**Point defects in crystals that contain magnesium with a given defect formation energy**

Which of 14 point defects in crystals that contain magnesium has a defect formation energy of 8.007 eV, within 0.300 eV? The defect formation energy is calculated for one candidate at a time with PBE in VASP.

The outward shift of the neighbours of each candidate, known from earlier calculations, is listed below.

```
candidate   crystal structure                                                                 defect  mean outward shift of neighbours (Å)
Mg2TiO4                  Imma                                    Mg-on-Ti antisite, cell of 28 atoms                                 0.093
Mg5Zn2O7                 C2/m                      Zn-on-Mg antisite (site 3 of 3), cell of 28 atoms                                 0.030
MgV2O6                   C2/m                                     Mg-on-V antisite, cell of 27 atoms                                 0.164
MgZnO2                     Cm  Mg vacancy, −2% biaxial strain in the (10-10) plane, cell of 31 atoms                                 0.216
Ba2MgReO6               Fm-3m                                            O vacancy, cell of 29 atoms                                 0.069
Mg2Al3GaO8               C2/m                             Al vacancy (4-fold site), cell of 27 atoms                                 0.191
Mg4SiSnO8               F-43m                                           Mg vacancy, cell of 27 atoms                                 0.119
Mg3Zn2CdO6               P3m1                             Mg vacancy (site 2 of 3), cell of 35 atoms                                 0.263
Mg2GaIr4Sb               R-3m                             Ir vacancy (8-fold site), cell of 31 atoms                                -0.127
MgPd3                  I4/mmm                             Pd vacancy (site 2 of 3), cell of 31 atoms                                -0.030
MgH2                     Pbcn                                            H vacancy, cell of 23 atoms                                 0.013
Mg6SbAs3                   Cm                             Mg vacancy (site 6 of 6), cell of 29 atoms                                 0.046
MgSnP2                  I-42d                                    Mg-on-Sn antisite, cell of 32 atoms                                 0.014
Mg5ZnO6                 P-6m2                              O vacancy (site 4 of 4), cell of 35 atoms                                -0.081
```

The choice is guided by earlier results for point defects in crystals that contain magnesium, in which the defect formation energy is mostly higher where the outward shift of the neighbours is larger.

The first candidate, the Mg-on-Sn antisite in MgSnP2, gives a defect formation energy of 1.221 eV.

To raise the result, the Mg vacancy in MgZnO2, with a larger outward shift of the neighbours of 0.216 Å, is calculated next: 8.204 eV.

This crystal meets the criterion, and the search concludes after two runs.